At which biaxial strain in the (010) plane does GeSn3O8 (Pmmm) reach a minimum direct gap of 2.40 eV, within 0.02 eV? We answer that by running HSE06@PBE calculations in GPAW 26.7.0. All structures had already been relaxed with r2SCAN before these calculations. The runs are limited to -1, -0.5, 0, +0.5 and +1 %, with nothing in between.

Starting at 0 %, we get 2.61 eV. The value is above the target, but one run doesn't tell us which way to move. At −0.5 % we get 2.71 eV. From a straight line through the last two runs, the target should be around +1.05 %. We run at +1 %, the nearest available setting, and get 2.41 eV. This is close enough to 2.40 eV, within the tolerance, so the search is done after three runs.